At which share of Sb replaced by As does the mean nearest-neighbour distance of In4Sb3P (Pmm2) come to 2.6795 Å, within 0.0050 Å? Calculations with PET-OMat-S in UPET 0.3.1 are used to answer this. Only the settings 0, 33.3, 66.7 and 100 % were available for the runs.

The search begins at 0 %, with a result of 2.7348 Å. With the first setting already at the limit of the range and its result too high, every remaining candidate lies on one side. Next in line is 66.7 %, with a result of 2.6582 Å.

A straight line through the last two runs reaches the target at about 48 %. The nearest available setting is 33.3 %, which gives 2.6823 Å. Here the target of 2.6795 Å is met within the tolerance, after three runs in total.